The aim is to find, among 9 crystals of space group C2/m that contain chlorine, a crystal whose band gap is 2.187 eV within 0.200 eV. We calculate one candidate after another, using PBEsol in Quantum ESPRESSO 7.5. For each candidate, the formation energy is available from previous calculations and is listed below.

```
candidate     formation energy (eV/atom)
Cs2CrFeCl6                       -1.3902
CrH12IN4Cl2                      -0.6600
Na3Li3Br2Cl4                     -1.7796
CrP4H12ICl2                      -0.2726
CaH2Se3CCl                       -0.4676
RbK5Cl6                          -1.9967
SrH2CClO3                        -1.7677
CaH2CClO3                        -1.7554
Na5Br2Cl3                        -1.7748
```

Within crystals of space group C2/m that contain chlorine, earlier results show the formation energies and band gaps mostly moving in opposite directions, with a higher formation energy usually meaning a smaller band gap. This is what guides our choice.

Our first choice is Na3Li3Br2Cl4. Its band gap is 4.780 eV. To bring the result down, we choose CaH2Se3CCl, whose formation energy is higher at -0.4676 eV/atom. The calculation gives 0.000 eV. That is too low, so next comes a crystal with a lower formation energy: CrH12IN4Cl2, whose formation energy is -0.6600 eV/atom. It gives 2.146 eV. With this result inside the tolerance, the search has found its crystal after three runs.